**Locating the strain along [001] under uniaxial stress at which AlGa2Sb3 (Pm) attains a given volume per atom**

At which strain along [001] under uniaxial stress does the volume per atom of AlGa2Sb3 (Pm) come to 29.17 Å³, within 0.03 Å³? This was determined from PBEsol calculations performed in VASP. Runs are available at -1, 0, +1 and +2 % and at no other settings.

At 0 %, the initial run gave a value of 28.82 Å³.

The next setting, +2 %, was selected on physical grounds: the value so far was too low, and stretching a crystal usually gives it more volume. This run gave 29.16 Å³. With this value inside the tolerance, the search was concluded.